Searching films that contain iron for a chosen density of states near the Fermi level

Which of 10 films that contain iron has a density of states near the Fermi level of 0.609 states/eV per atom, within 0.020 states/eV per atom? To find out, we calculate the density of states near the Fermi level with PBEsol in Quantum ESPRESSO 7.5, one candidate at a time.

We can start from earlier results, which give the following values of mean nearest-neighbour distance for the candidates.

```
candidate       crystal structure                    film  mean nearest-neighbour distance (Å)
FeSi2(110)               fluorite                   7.6 Å                               2.3085
FeCo2Ru(010)                    –  8 Å, Ru at the surface                               2.3999
MnFe2Ni9(0001)              P-3m1                  18.2 Å                               2.4494
FeB(110)                 I4_1/amd                   6.2 Å                               1.9000
FePd(11-20)                  R-3m                   4.0 Å                               2.5014
FeCo5(001)                   P2/m                  12.0 Å                               2.4223
FeNiB(010)                   Ima2                  10.0 Å                               2.0399
Fe3NiB2(110)                 Fmm2                   7.2 Å                               2.0290
Fe3Ni2(10-11)                R-3m                   9.9 Å                               2.3632
MnFe2Co2(001)                C2/m                   8.9 Å                               2.3672
```

Earlier results for films that contain iron offer a useful guide: those with a larger mean nearest-neighbour distance mostly have a higher density of states near the Fermi level as well. Our first calculation, for FeCo2Ru(010), gives 1.282 states/eV per atom. The value lies above the target. A crystal with a smaller mean nearest-neighbour distance should help, so FeB(110) (1.9000 Å) is next, giving 0.604 states/eV per atom. That settles it: this crystal is the one we were after.